I search 11 crystals of two elements for a density of 6.1 g/cm³, within 0.2 g/cm³, calculating each candidate in turn with r2SCAN in VASP 6.6.1.

For every candidate, the mean atomic mass is known in advance and given below.

| candidate | structure | mean atomic mass (u) |
|---|---|---|
| Ti9Nb | P-6m2 | 52 |
| CdSb | rock salt | 117 |
| SiO2 | Pbcn | 20 |
| SrBr2 | fluorite | 82 |
| Ga3Ge2 | P4/mbm | 71 |
| SiGe7 | Pmm2 | 67 |
| RuSi | zinc blende | 65 |
| SiC5 | P3m1 | 15 |
| PbF2 | Pnma | 82 |
| Mn3Pb | Cu3Au type | 93 |
| NaO | P4/mmm | 19 |

For crystals of two elements, earlier results link a higher mean atomic mass to a higher density in most cases. I pick candidates with this in mind.

My first run is for SiC5, and the result is 3.4 g/cm³. Too low, so I move to a higher mean atomic mass and pick SiGe7 (67 u). The result is 5.0 g/cm³. Linear estimate from the last two runs: a mean atomic mass of about 103 u. Of those left, Mn3Pb (93 u) is nearest and gives 8.5 g/cm³. A straight line through the last two results puts the target at a mean atomic mass of about 75 u. Of the candidates left, Ga3Ge2 comes nearest, with 71 u, and it gives 6.1 g/cm³. The result lies within the tolerance, so this crystal is the one sought.